This search covers 13 crystals that contain zinc. The aim is an effective electron mass of 0.06 mₑ, with a tolerance of 0.01 mₑ, and the effective electron mass is computed with r2SCAN in VASP for one candidate at a time. The table below lists the minimum direct gap of each candidate, taken from earlier calculations.

```
candidate,structure,minimum direct gap (eV)
MgZnCd3Te5,Cm,1.5
ZnCd2Te2Se,I-4m2,1.1
TiZnO3,I4/mcm,2.1
Zn2AlIn3O8,R-3m,2.3
MgZn3Cl8,Immm,3.7
CdZnS2,R3m,1.8
Mg2Zn5CdO8,Cm,1.3
Zn6Te5S,P-4m2,1.6
Zn3Hg2Se4S,R3m,0.4
MgZn3Cd2O6,Cm,1.0
Na6ZnS4,P6_3mc,2.8
ZnCd3PbTe4Se,C222,1.1
Mg3Zn2O5,R-3m,3.6
```

Among crystals that contain zinc, a larger minimum direct gap has mostly gone together with a larger effective electron mass in earlier results. That trend helps decide which candidate to try next.

1. The first candidate is Zn2AlIn3O8, and its effective electron mass comes out as 0.25 mₑ.
2. The result is above the target, which points to a crystal with a smaller minimum direct gap. Next is Zn3Hg2Se4S (0.4 eV), giving 0.06 mₑ.

That matches the target of 0.06 mₑ within the tolerance, and the search ends after two runs.